Here we have 9 films with (100) faces that contain oxygen, and we want the one whose electron affinity is 5.216 eV, give or take 0.200 eV. The electron affinity of each candidate gets calculated with optB88-vdW in SIESTA, one after the other. Just so it's clear where the structures come from, they had been relaxed with PBEsol beforehand, not with the method used for these values.

Here is the band gap for every candidate, taken from earlier calculations:

```
candidate,crystal structure,film,band gap (eV)
Sr2ZrHfO6(100),I4/m,11.5 Å,3.85
SrZrO3(100),Pnma,8.7 Å,3.56
LaNbSi2O8(100),I-4m2,10.3 Å,2.43
ZrO2(100),Pca2_1,7.9 Å,3.52
GeSnO4(100),P-42_1m,6.9 Å,1.72
BaZnSO(100),Cmcm,9.8 Å,2.26
Ga2O3(100),C2/m,17.9 Å,2.16
Hf2N2O(100),C2/m,11.1 Å,1.78
HfGeO4(100),Cmmm,13.1 Å,1.10
```

Going by earlier results for films with (100) faces that contain oxygen, those whose band gap is larger mostly have an electron affinity that is smaller. That steers the next pick.

We start with BaZnSO(100), whose electron affinity comes out as 2.046 eV. The result lies below the target. The next candidate therefore has a smaller band gap, namely HfGeO4(100) at 1.10 eV, and gives 6.896 eV. Drawing a straight line through these two points, the target falls near a band gap of 1.50 eV. Closest among the remaining crystals is GeSnO4(100) (1.72 eV), which gives 6.470 eV. The value is too high. A crystal with a larger band gap is taken next, Ga2O3(100) (2.16 eV), and gives 5.114 eV. So the search is over, since this crystal is the one being looked for.